Calculations with PBE in the unnamed code are used to find the pressure at which the lattice parameter a of AgAuPd2 (C2/m) equals 9.36 Å to within 0.01 Å. Within this work, runs are possible at 0, 5, 10 and 15 GPa and at no other settings.

A first run is made at 0 GPa and gives 9.46 Å. It is known that pressure usually shortens the lattice parameters. With the present value too high, the next run therefore uses 10 GPa, which yields 9.28 Å.

Linear estimation from the last two runs gives about 5.6 GPa. Of the available settings, 5 GPa lies nearest, and it yields 9.36 Å. Since this result is close enough to the target of 9.36 Å, the search ends.